## Which of the crystals that contain scandium has the wanted maximum zone-centre phonon frequency without LO shift

A maximum zone-centre phonon frequency without LO shift of 228.3 cm⁻¹, within 20.0 cm⁻¹, is wanted from one of 10 crystals that contain scandium. Calculations with LDA in VASP test the candidates one after another. Earlier calculations give the volume per atom of each candidate:

<table>
<tr><th>candidate</th><th>structure</th><th>volume per atom (Å³)</th></tr>
<tr><td>ScInCu2O4</td><td>C2/m</td><td>12.8</td></tr>
<tr><td>CsSc3Au2Te6</td><td>C2/m</td><td>28.8</td></tr>
<tr><td>Sc3InN4</td><td>Cmmm</td><td>11.3</td></tr>
<tr><td>Sc2GaIn2N5</td><td>R3m</td><td>11.1</td></tr>
<tr><td>ScPt3</td><td>Cu3Au type</td><td>15.2</td></tr>
<tr><td>Sc3AuN</td><td>Pm-3m</td><td>16.0</td></tr>
<tr><td>YSc2AlN4</td><td>P2/m</td><td>11.2</td></tr>
<tr><td>ScBN2</td><td>R-3m</td><td>8.1</td></tr>
<tr><td>YScGaN3</td><td>Imm2</td><td>11.5</td></tr>
<tr><td>Sc2AlGaO6</td><td>Cm</td><td>10.2</td></tr>
</table>

Among crystals that contain scandium, those with a larger volume per atom mostly have a lower maximum zone-centre phonon frequency without LO shift, according to earlier results. The search follows this.

Starting with Sc2AlGaO6, we obtain 832.5 cm⁻¹. This lies above the target. We move to a larger volume per atom and pick CsSc3Au2Te6 (28.8 Å³). It gives 245.0 cm⁻¹. This is the crystal we looked for.